Tuning the lattice parameter b of NiPtRu2 (P2/m) by pressure

Target: a lattice parameter b of 2.6635 Å for NiPtRu2 (P2/m), within 0.0020 Å. Variable: pressure. Method: optB88-vdW in SIESTA. Only the following settings are available: 0, 3, 6 and 12 GPa.

Start at 6 GPa. Result: 2.6797 Å.

Because pressure usually shortens the lattice parameters and the current value is too high, the next setting to try is 12 GPa. This yields 2.6646 Å. The tolerance is met. The search stops here.